We look for the pressure that brings the lattice parameter c of CrB (I4_1/amd) to 15.390 Å within 0.010 Å, using PBEsol in VASP 6.6.1. The set of possible settings consists of 0, 5, 10 and 15 GPa and nothing in between.

The search begins at 0 GPa, which gives 15.537 Å. We know that pressure usually shortens the lattice parameters. With the current value too high, this points to 10 GPa, which yields 15.395 Å. The run at 10 GPa gives 15.395 Å and meets the target.